Calculations with MACE-MPA-0 (MACE) were used to establish which strain along [111] under uniaxial stress brings the uniaxial stress of WO3 (ReO3 type) to 4.16 GPa, with a tolerance of 0.40 GPa. Only the settings -2.4, -1.2, +1.2 and +2.4 % were accessible in the calculations.

A value of 2.04 GPa is obtained in the first run, at +1.2 %.

Given that more stretching needs more tensile stress, and that the value so far is too low, the next setting is +2.4 %. It gives 4.09 GPa.

With this value inside the tolerance, the search is complete.